**Searching crystals of space group P4/mmm for a chosen bulk modulus**

We have 11 crystals of space group P4/mmm. We want one with a bulk modulus of 45 GPa, give or take 9 GPa. Each candidate is calculated separately with SevenNet-l3i5 in SevenNet. Here is a table of the mean nearest-neighbour distance for all candidates. The values come from earlier calculations.

```
candidate  mean nearest-neighbour distance (Å)
MnPt                                     2.722
Mg4GeSn                                  2.830
Al4Co3Pt                                 2.485
KLaHf2O6                                 2.221
TiVN2                                    2.094
HfTaC2                                   2.273
Cu6AuSn                                  2.686
CaRuSeO2                                 2.256
MnCdTe2                                  2.995
VCrN2                                    2.042
Fe3Pd2                                   2.602
```

Earlier results for crystals of space group P4/mmm show a trend. Those with a larger mean nearest-neighbour distance mostly have a lower bulk modulus. We use this to guide our choice.

The search starts at TiVN2. There the bulk modulus is 274 GPa.

The value lies above the target. The next candidate should have a larger mean nearest-neighbour distance. MnCdTe2 has 2.995 Å, and it gives 51 GPa.

This is the crystal we were looking for. The search stops here.